The target is a lattice parameter b of 3.0102 Å for SiGe5N8 (Pm), with a tolerance of 0.0080 Å. The setting to be varied is the pressure. All runs use PET-OMat-S in UPET. Runs are possible at 0, 5, 10 and 20 GPa, and at no other setting.

We begin at 20 GPa. The result is 2.9935 Å.

So far the result is too low. It is known that pressure usually shortens the lattice parameters. The search therefore moves to 10 GPa. The value there is 3.0321 Å. The settings 10 GPa and 20 GPa are neighbours, and the target of 3.0102 Å lies between their results. Neither result is within the tolerance. The closest is 20 GPa, with 2.9935 Å. A straight line between the two results reaches the target at about 15.7 GPa.